Calculations with revTPSS in VASP were used to determine the share of S replaced by Te at which WMoSe2S2 (Pm) attains an effective hole mass of 1.05 mₑ, within 0.02 mₑ. For the geometries, we relied on an earlier relaxation with r2SCAN+D3(BJ). Within this study, runs can be made at 25, 50, 75 and 100 % and at no other setting.

At 25 %, the initial calculation yields 0.97 mₑ. 50 % was tried next, because the first run, made at the end of the range of settings, gave a value that was too low and left candidates on one side only. It gave 1.05 mₑ. Since this result is within the tolerance, no further runs were needed. In total, the search took two runs.